Which biaxial strain in the (0001) plane gives W4TeSe7 (P3m1) a strain normal to the plane of 2.784 %, within 0.300 %? This is determined with SevenNet-0+D3(BJ) in SevenNet. Calculations can be run at -3, -1.5, +1.5 and +3 % only.

The first run, at -1.5 %, gives 1.358 %. The current value is too low. It is known that a crystal that is stretched in a plane usually gets thinner across it. The next setting is therefore -3 %, giving 2.749 %. This is within the tolerance. The search is complete after two runs.